At what pressure does Al (fcc) have a density of 3.043 g/cm³, within 0.010 g/cm³? Calculations with r2SCAN in GPAW 26.7.0 answer this. Calculations are available only at the following settings: 0, 3, 6 and 9 GPa.

The search begins at 0 GPa, with a result of 2.811 g/cm³. It is known that pressure raises the density. With the current value too low, the next run uses 6 GPa and yields 2.975 g/cm³. The last two runs, joined by a straight line, point to roughly 8.5 GPa. 9 GPa is the closest setting available and yields 3.048 g/cm³. Here the result is close enough to 3.043 g/cm³ to fall within the tolerance, which ends the search.

Listed in order of execution, the runs are as follows.

```
pressure (GPa)  density (g/cm³)
0                         2.811
6                         2.975
9                         3.048
```